### Finding the right share of S replaced by Te for the band gap of WMoSeS3 (single layer)

To find the share of S replaced by Te at which WMoSeS3 (single layer) has a band gap of 2.125 eV (within 0.040 eV), I did a series of PBE0@PBE runs with GPAW. These calculations start from structures relaxed earlier with r2SCAN. We can run at 0, 33.3, 66.7 and 100 %, but not at anything in between or beyond those.

I started at 66.7 %, which gave 2.425 eV. Too high, then, though from one point there's no telling which way to go. I therefore did a second run at 100 %, which came out at 2.149 eV. That falls within the tolerance, so no further runs were needed.